The aim is to find the pressure at which the density of Zn9Cd (Amm2) reaches 8.16 g/cm³, within 0.04 g/cm³. Calculations with r2SCAN in VASP are used to answer this. Calculations are available only at 0, 2.5, 5, 7.5 and 10 GPa, so the question can be answered only for these settings.

The search begins at 0 GPa, where the result is 7.78 g/cm³. It is known that pressure raises the density. With the current value too low, the search therefore continues at 5 GPa, where the result is 8.17 g/cm³.

Since the target of 8.16 g/cm³ is met within the tolerance, the search stops here. By interpolation between the runs, the value of exactly 8.16 g/cm³ corresponds to about 4.87 GPa.